Which of 11 crystals of space group P3m1 has an elastic constant C44 of 35.0 GPa, within 3.0 GPa? To answer this, SevenNet-0 calculations are run in SevenNet on one candidate after another.

Earlier calculations give the mean nearest-neighbour distance for each candidate, as shown in the following table.

| candidate | mean nearest-neighbour distance (Å) |
|---|---|
| Ti2Cr2SiC3 | 2.113 |
| Cd2TeS | 2.650 |
| MgZn5Cd2S8 | 2.389 |
| Al2GaSb3 | 2.694 |
| CrMoN2 | 2.064 |
| HfTiSO | 2.304 |
| Al2GaBSb4 | 2.544 |
| Ni2SeS | 2.188 |
| Al2GaNi2 | 2.433 |
| TaNbN | 2.177 |
| Zr2HfTi3N6 | 2.194 |

For crystals of space group P3m1, it is known from earlier results that the mean nearest-neighbour distance and the elastic constant C44 mostly move in opposite directions: those with a larger mean nearest-neighbour distance tend to have a lower elastic constant C44. This served as a guide in choosing.

The search begins with Ni2SeS, for which the calculation gives 8.4 GPa.

Since the result lies below the target, the next candidate should have a smaller mean nearest-neighbour distance. This is CrMoN2, with 2.064 Å, and its calculation gives 33.9 GPa.

With this result the search is complete: this crystal is the one that was looked for, and it took two runs to find it.